## Screening crystals that contain cobalt by mean nearest-neighbour distance

The search covers 17 crystals that contain cobalt and seeks a mean nearest-neighbour distance of 2.27 Å, within 0.01 Å. Each step is one WC calculation in SIESTA. The mean atomic mass of each candidate is already known:

| candidate | structure | mean atomic mass (u) |
|---|---|---|
| ZrCo6Ge6 | P6/mmm | 67.74 |
| NbCo3 | Cu3Au type | 67.43 |
| In2Co2NiAu | P3m1 | 100.53 |
| BeCo3O4 | I-42m | 31.23 |
| CoPtSi2 | Pmn2_1 | 77.55 |
| CoNi3Si8 | Cmmm | 38.31 |
| HfCo2W | P4/mmm | 120.05 |
| ZrHfCo4Si3Ge | Amm2 | 66.23 |
| Ta2Al3Co | R-3m | 83.63 |
| CoNiRu2 | P2/m | 79.94 |
| CoRu5 | P-3m1 | 94.05 |
| Co3Bi2P2 | C2/m | 93.82 |
| CoNiSi2 | Pmn2_1 | 43.45 |
| CoPd | P4/mmm | 82.68 |
| MnFe2CoNi8 | Pmmm | 57.93 |
| FeCo3 | Cmmm | 58.16 |
| Al3CoRu2 | P-3m1 | 57.00 |

Since earlier results for crystals that contain cobalt mostly pair a higher mean atomic mass with a larger mean nearest-neighbour distance, the search is guided by the mean atomic mass.

1. HfCo2W is calculated first and gives 2.62 Å.
2. Since the value is too high, the next candidate has a lower mean atomic mass: CoPd, with 82.68 u. Result: 2.62 Å.
3. The result is above the target. A lower mean atomic mass is needed, so CoNiSi2 (43.45 u) comes next and gives 2.27 Å.

With this result the target 2.27 Å is met, and this crystal is the answer.